For Cu (fcc), the pressure is sought at which the shortest interatomic distance equals 2.483 Å to within 0.005 Å. The runs are done with PBEsol in the unnamed plane-wave code. Runs are available only at -2, -1, 0, 0.9, 2.1, 4.5, 9, 15 and 22.5 GPa.

The first run, at 0 GPa, gives 2.520 Å. So far the value was too high. The next setting, 9 GPa, lies on the side indicated by the fact that pressure usually brings the atoms closer together. Its result was 2.480 Å. The target of 2.483 Å is met within the tolerance, and the search is complete.